## Finding the strain along [111] under uniaxial stress that gives Al4Sb3P (P-43m) a chosen minimum direct gap

The question is which strain along [111] under uniaxial stress brings the minimum direct gap of Al4Sb3P (P-43m) to 0.805 eV, within 0.006 eV. Runs with PBEsol in VASP are used to find it. The calculations are available only at the following settings: 0, +1, +2 and +3 %.

A first calculation is made at 0 %. It yields 0.870 eV. The first run was made at an extreme setting. Its result was too high. This left only the settings on one side as candidates. The next choice was +1 %, which gave 0.843 eV. A linear estimate puts the target at roughly +2.4 %. The nearest setting, +2 %, gives 0.807 eV. The target was 0.805 eV, and this result lies within the tolerance. The search therefore ends.